# Progress report: searching crystals that contain indium for a given effective hole mass

I have 15 crystals that contain indium to choose from, and I want one with an effective hole mass of 2.105 mₑ within 0.080 mₑ. I compute the effective hole mass for one candidate at a time, with SCAN in VASP 6.6.1. The crystal structures used here had already been relaxed with PBEsol before I ran these calculations. I start from earlier calculations, which give the minimum direct gap for every candidate:

| candidate | minimum direct gap (eV) |
|---|---|
| ScInN2 (R-3m) | 1.9 |
| Al2GaInS6 (R3) | 2.4 |
| ZnAlInO4 (R3m) | 2.3 |
| ScAl2In3N6 (Cm) | 1.7 |
| LuGa2InO6 (P-3m1) | 2.7 |
| Al2GaInN4 (P-42m) | 2.3 |
| Al4InSb5 (Cm) | 1.4 |
| Sc2AlInN4 (R-3m) | 2.6 |
| Ga2InAs2P (I-4m2) | 0.7 |
| GaInAsP (Cm) | 0.4 |
| Sc3InN4 (I4/mmm) | 1.1 |
| AlGaInP3 (Pmm2) | 1.6 |
| ScInN2 (R3m) | 1.7 |
| GaInBi2O6 (P-6m2) | 2.2 |
| AlInP2 (Pmn2_1) | 1.9 |

I used a trend from earlier results for crystals that contain indium. Those with a larger minimum direct gap mostly also have a larger effective hole mass. The first candidate is AlGaInP3, with an effective hole mass of 0.271 mₑ. Since the result is too low, I moved to LuGa2InO6, whose minimum direct gap is larger at 2.7 eV. The result is 2.078 mₑ. This crystal is the one that matches the target of 2.105 mₑ, so the search is complete.